Screening crystals of space group I-4m2 for a chosen density

The search covers 9 crystals of space group I-4m2, looking for a density of 3.8 g/cm³ within 0.1 g/cm³. I calculated the density for one candidate at a time, with vdW-DF-cx in SIESTA 5.4.2. The table below gives the mean atomic mass of each candidate, which was known in advance.

```
candidate  mean atomic mass (u)
Si3Ge2C                   40.25
GeBiSbS4                  75.94
Al3As2P                   43.63
Mg2Cd3O5                  46.58
GeBiSbSe4                102.75
Sc2AlN3                   26.49
Al3SbAs2                  58.76
GeBiSbTe4                130.54
Ge5C                      62.53
```

Among crystals of space group I-4m2, a higher mean atomic mass has mostly gone with a higher density in earlier results. I used that to guide the choice.

The search begins with GeBiSbTe4. Its density is 6.6 g/cm³.

That is too high, so the next candidate should have a lower mean atomic mass: Al3SbAs2, with a mean atomic mass of 58.76 u. It gives 3.8 g/cm³.

This is close enough to the target of 3.8 g/cm³, so the search ends here, after two runs.